**Finding among films that contain platinum a crystal with a target surface energy**

The exercise asked which of 13 films that contain platinum had a surface energy of 2.09 J/m², within 0.05 J/m². The surface energy was calculated with EAM in LAMMPS, one candidate at a time.

Each candidate's mean nearest-neighbour distance had been calculated earlier. The values were as follows.

| candidate | crystal structure | film | mean nearest-neighbour distance (Å) |
|---|---|---|---|
| PdPt(101) | P4/mmm | 4.6 Å | 2.6065 |
| PdPt3(111) | Cu3Au type | 9.1 Å | 2.6879 |
| FePt(110) | P4/mmm | 11.4 Å | 2.5900 |
| Au5Pt(100) | C2/m | 21.2 Å | 2.8200 |
| FeCo2Pt(010) | C2/m | 3.9 Å | 2.4761 |
| FeCoPt(100) | Imm2 | 5.3 Å | 2.4829 |
| Cu3AgPt(11-20) | R3m | 8.2 Å | 2.5377 |
| AuPt(110) | P4/mmm | 12.1 Å | 2.7386 |
| PdPt3Mo2(110) | Pmm2 | 9.0 Å | 2.6869 |
| FeCoNiPt(110) | Pmm2 | 4.2 Å | 2.4946 |
| Fe2NiPt(110) | Pmmm | 6.3 Å | 2.4932 |
| Ni2PdPt(110) | Pmmm | 8.7 Å | 2.5418 |
| PdPt2(110) | I4/mmm | 7.8 Å | 2.6860 |

Earlier data on films that contain platinum showed a larger mean nearest-neighbour distance mostly paired with a lower surface energy. The next candidate was chosen with this in mind.

The first candidate was FeCoPt(100), whose surface energy came out as 2.66 J/m². Being too high, the result led to the choice of FePt(110), a crystal with a larger mean nearest-neighbour distance of 2.5900 Å, which yielded 2.68 J/m². Against expectation, FePt(110) took the result further from the target. This showed that more than mean nearest-neighbour distance was involved, and the search continued. Since the last result was too high, a candidate with a larger mean nearest-neighbour distance was taken. For PdPt3Mo2(110) (2.6869 Å), 1.93 J/m² was obtained. A straight line through the last two results put the target at a mean nearest-neighbour distance of about 2.6662 Å. Of the remaining candidates, PdPt2(110) came nearest, at 2.6860 Å, and gave 2.09 J/m². With 2.09 J/m², PdPt2(110) met the target of 2.09 J/m², after four runs.